# Pressure as a control on the mean nearest-neighbour distance of ZrHfTaN3 (P3m1)

Using PBE in the unnamed code, we searched for the pressure giving a mean nearest-neighbour distance of 2.217 Å for ZrHfTaN3 (P3m1), to within 0.002 Å. Only the settings 0, 5, 10 and 20 GPa were accessible to the calculations.

A first run at 0 GPa gave 2.242 Å. The result so far was too high. It is known that pressure usually brings the atoms closer together, so 5 GPa was chosen next and gave 2.229 Å. A straight line through the last two runs reached the target at about 9.6 GPa. The nearest available setting was 10 GPa, which gave 2.218 Å. This was within the tolerance, and the search ended after three runs.